## Searching crystals of space group I-4 for a target transverse speed of sound

The search covers 10 crystals of space group I-4. The goal is a transverse speed of sound of 1.623 km/s, within 0.050 km/s. Each candidate is calculated in turn with PET-OMAD-S in UPET.

Known beforehand is the mean atomic mass of every candidate:

\begin{tabular}{lr}
\hline
candidate & mean atomic mass (u) \\
\hline
Si9C & 26.5 \\
Sr2WMoO8 & 48.6 \\
HfCuAgHgS4 & 84.8 \\
GaInCu2Te4 & 102.8 \\
Zn2SiSnSb4 & 95.6 \\
GaInHgTe4 & 127.9 \\
Cd2SiGeP4 & 56.2 \\
Li2AlInSe4 & 58.9 \\
Tl2CdTe4 & 147.4 \\
ZnGaInTe4 & 108.6 \\
\hline
\end{tabular}

Earlier results on crystals of space group I-4 give a trend. Where the mean atomic mass is higher, the transverse speed of sound is mostly lower. The choice of candidate follows it. The search starts with GaInCu2Te4. The result is 1.837 km/s. The value is too high. So the next pick is ZnGaInTe4, whose mean atomic mass is higher, at 108.6 u. It gives 1.824 km/s. That is too high. The next candidate has a higher mean atomic mass. It is GaInHgTe4, at 127.9 u, and it gives 1.506 km/s. The search ends without a match. The results so far and the rule behind the search put the wanted mean atomic mass between 108.6 u and 127.9 u. No untried candidate falls in that range. The closest result was for GaInHgTe4, at 1.506 km/s.